## Search among crystals that contain cadmium for a wanted density

Of 15 crystals that contain cadmium, which reaches a density of 6.5 g/cm³ (tolerance 0.1 g/cm³)? Each candidate is calculated in turn with SCAN in VASP. The table gives the known mean atomic mass of each candidate.

| candidate | mean atomic mass (u) |
|---|---|
| NaCdCuTe2 (P-4m2) | 91 |
| Cd4Te3S (Pm-3m) | 108 |
| Mg3Cd (P6_3/mmc) | 46 |
| CdSe (wurtzite) | 96 |
| CdSe (rock salt) | 96 |
| KCdCClO3 (P-6m2) | 35 |
| CdH2 (fluorite) | 38 |
| Cd4SeS3 (P3m1) | 78 |
| CdHgSeS (R3m) | 106 |
| Mg2BeCd2HgS6 (Pm) | 56 |
| CdPbS2 (R3m) | 96 |
| CdTe (wurtzite) | 120 |
| SrHf2CdO6 (Fm-3m) | 65 |
| HgCdSe2 (P-4m2) | 118 |
| MgCdO2 (P-4m2) | 42 |

Earlier results for crystals that contain cadmium show that a higher mean atomic mass mostly goes with a higher density. This guides the choice of the next candidate.

Starting with HgCdSe2, the density comes out as 6.8 g/cm³. Since the value is above the target, Cd4Te3S follows, with its lower mean atomic mass of 108 u. It gives 6.9 g/cm³. Cd4Te3S does not follow the rule of thumb: its result is further from the target. Other factors besides the mean atomic mass play a part. Since the value is above the target, CdSe (wurtzite) follows, with its lower mean atomic mass of 96 u. It gives 5.5 g/cm³. Linear estimate from the last two results: mean atomic mass about 105 u. Closest remaining candidate CdHgSeS (106 u) gives 6.5 g/cm³. This crystal meets the target within tolerance, found after four runs. End of search.